In this exercise, the bulk modulus of 10 crystals of space group Fmm2 is calculated one at a time with PBE in VASP 6.6.1 until one comes within 2 GPa of 64 GPa.

Before starting, look at the mean nearest-neighbour distance of the candidates, which earlier calculations provide:

| candidate | mean nearest-neighbour distance (Å) |
|---|---|
| Mg2Zn2TeSe3 | 2.55 |
| ZnCd3Te2Se2 | 2.63 |
| AlGa3Sb2As2 | 2.56 |
| Si3Ge | 2.38 |
| Na3SbSe2S2 | 2.61 |
| Si3Sn | 2.43 |
| Al3GaSb2As2 | 2.56 |
| Zn3CdTe2Se2 | 2.58 |
| Be6BiAsP2 | 2.26 |
| Ca2Cd2SbAsI2 | 2.80 |

To pick the next candidate, we use a trend seen in earlier results for crystals of space group Fmm2: a larger mean nearest-neighbour distance mostly comes with a lower bulk modulus. The first candidate is Na3SbSe2S2, with a bulk modulus of 18 GPa. With the value below the target, Si3Ge is chosen for its smaller mean nearest-neighbour distance of 2.38 Å. It yields 74 GPa. From a linear estimate based on the last two results, the target lies near a mean nearest-neighbour distance of 2.42 Å. We take Si3Sn (2.43 Å) and get 64 GPa. This crystal matches the target of 64 GPa within the tolerance, so it is the one we were looking for.